At what number of layers does the minimum direct gap of WSe2 (P6_3/mmc) reach 1.645 eV, within 0.004 eV? Calculations with LDA in PySCF answer the question. The atomic positions and cells come from an earlier relaxation with PBE+D3(BJ). Runs were possible at a fixed set of values, namely 1, 2, 3 and 4 layers.

The search begins at 1 layer, which gives 1.696 eV.

Starting at one end of the range gave a value above the target. The search can now only go in one direction. It continues with 3 layers. The result there is 1.615 eV.

The target lies between the results at 1 layer and 3 layers. So the next run is at 2 layers, between the two. It gives 1.645 eV.

It lies within the tolerance of the target. No further run is needed.